**Maximum zone-centre phonon frequency without LO shift of Ga2InP3 (P3m1) versus biaxial strain in the (11-20) plane: search for a target value**

We search for the biaxial strain in the (11-20) plane that brings the maximum zone-centre phonon frequency without LO shift of Ga2InP3 (P3m1) to 379.04 cm⁻¹, within 2.00 cm⁻¹, using GFN1-xTB calculations in tblite. Results can be obtained for -3.6, -2.4, -1.2 and 0 %, but not for intermediate or other settings.

The first run, at 0 %, gives 355.93 cm⁻¹. With the value of the first run too low at the extreme setting, the search can proceed in one direction only. It continues with -1.2 %, giving 367.95 cm⁻¹. A straight line through the two latest results meets the target near -2.3 %, so -2.4 % is run next. It gives 380.18 cm⁻¹. This satisfies the target within tolerance, and the search ends.